# Matching a set maximum zone-centre phonon frequency without LO shift across crystals that contain aluminium

The target is a maximum zone-centre phonon frequency without LO shift of 318.36 cm⁻¹, within 20.00 cm⁻¹. The candidates are 13 crystals that contain aluminium. One candidate at a time is calculated with PET-OMat-S in UPET. Each candidate has a mean nearest-neighbour distance from earlier calculations. These values are collected in the table.

```json
[
  {"candidate": "TiNbAl6 (P4/mmm)", "mean nearest-neighbour distance (Å)": 2.721},
  {"candidate": "Al6SbP5 (P3m1)", "mean nearest-neighbour distance (Å)": 2.407},
  {"candidate": "Al4GaAsP4 (Cm)", "mean nearest-neighbour distance (Å)": 2.392},
  {"candidate": "InAlN2 (P3m1)", "mean nearest-neighbour distance (Å)": 1.967},
  {"candidate": "Al2CoCu (Cmme)", "mean nearest-neighbour distance (Å)": 2.510},
  {"candidate": "AlGa4InP6 (Cm)", "mean nearest-neighbour distance (Å)": 2.394},
  {"candidate": "Ce2AlCo2As (P4mm)", "mean nearest-neighbour distance (Å)": 2.618},
  {"candidate": "Al5Ni2PtRu2 (P4/mmm)", "mean nearest-neighbour distance (Å)": 2.543},
  {"candidate": "SrAl2 (cubic Laves)", "mean nearest-neighbour distance (Å)": 3.097},
  {"candidate": "MgAl4 (R-3m)", "mean nearest-neighbour distance (Å)": 2.846},
  {"candidate": "ZrZnAl2N4 (Pm)", "mean nearest-neighbour distance (Å)": 1.937},
  {"candidate": "Al3Co2Cu (C2/m)", "mean nearest-neighbour distance (Å)": 2.483},
  {"candidate": "Al10CuW (R-3)", "mean nearest-neighbour distance (Å)": 2.735}
]
```

Among crystals that contain aluminium, a larger mean nearest-neighbour distance mostly goes with a lower maximum zone-centre phonon frequency without LO shift. This rule comes from earlier results. It is used to pick the next candidate.

Candidate one is Al4GaAsP4. The calculated value is 427.91 cm⁻¹.

The value is too high. The search moves to a larger mean nearest-neighbour distance. For Ce2AlCo2As, with 2.618 Å, the result is 309.45 cm⁻¹.

This crystal is the one that was looked for.